Selecting among crystals of space group Cm that contain carbon by their Young's modulus

The aim is to find, among 12 crystals of space group Cm that contain carbon, a crystal whose Young's modulus is 135 GPa to within 10 GPa. Candidates were calculated one after another using PET-OMAD-S in UPET. The formation energy of each candidate is known from earlier calculations and is listed in the table below.

```
candidate   formation energy (eV/atom)
Si3Ge7C2                          0.35
Si4GeSnC4                         0.16
TaNb2W3C5                        -0.31
VW3CN3                           -0.39
Si2Ge3C                           0.36
Si2Ge2C                           0.28
HfTiC2                           -0.92
TaNbC2                           -0.66
Zr2Hf2CN3                        -1.76
Zr2Nb3C2N3                       -1.21
Zr3HfC2N2                        -1.53
Zr2HfMoC4                        -0.74
```

In earlier results for crystals of space group Cm that contain carbon, crystals with a higher formation energy have mostly shown a lower Young's modulus. This observation is used to choose among the candidates.

For Zr2Hf2CN3, the first candidate, the calculated Young's modulus is 374 GPa. The value lies above the target. TaNb2W3C5, whose formation energy is higher at -0.31 eV/atom, is therefore calculated next and gives 416 GPa. With TaNb2W3C5, the result departed from the target despite the rule of thumb. Other factors besides the formation energy evidently play a part, and the search goes on. To lower the result, a candidate with a higher formation energy is needed. Si3Ge7C2, at 0.35 eV/atom, gives 131 GPa. The value 131 GPa obtained for Si3Ge7C2 satisfies the target, so no further candidates are calculated.